I looked for the pressure that gives AlGa5N6 (Cm) a lattice parameter a of 11.543 Å, allowing 0.007 Å either way. The calculations use PET-MAD-S 1.6 in UPET. The available runs cover 0, 2.5, 5 and 7.5 GPa and nothing in between.

Starting at 0 GPa, I obtain 11.681 Å. At this point the value was too high, and it is known that pressure usually shortens the lattice parameters. Following that, I tried 5 GPa, which gave 11.584 Å.

A straight line through the last two runs reaches the target at about 7.1 GPa. The nearest setting available is 7.5 GPa, which gives 11.539 Å. This lies close enough to the target of 11.543 Å, and I stopped after three runs.